# Finding the biaxial strain in the (001) plane that gives HfSiC2 (P-4m2) the wanted elastic constant C33

Question for this entry: at which biaxial strain in the (001) plane does the elastic constant C33 of HfSiC2 (P-4m2) come to 231.38 GPa (within 5.00 GPa)? I answer it with PBEsol runs in Quantum ESPRESSO. I can only run the calculations at -2, -1, 0, +1 and +2 %.

At 0 % the result is 280.24 GPa.

Too high. With a single point I cannot tell the direction, so I tried −2 % as well and got 326.05 GPa.

The last two runs, joined by a straight line, point to about +2.1 %. The closest I can take is +2 %, which gives 230.59 GPa.

Good enough: the result is within tolerance, and I made three runs in total.